### Finding the biaxial strain in the (110) plane at which InP (zinc blende) reached the in-plane stress we wanted

We used tblite 0.8.0 with GFN1-xTB to work out which biaxial strain in the (110) plane gave InP (zinc blende) an in-plane stress of 1.1 GPa, allowing 0.2 GPa either way. Only the settings -2, -1, +1 and +2 % are admissible for the calculations.

To begin with we ran at -2 %, and the result was -2.3 GPa. Since more stretching needs more tensile stress, and our value was too low, we went to +1 % next. It came out at 1.1 GPa. That was within the tolerance, so we stopped there.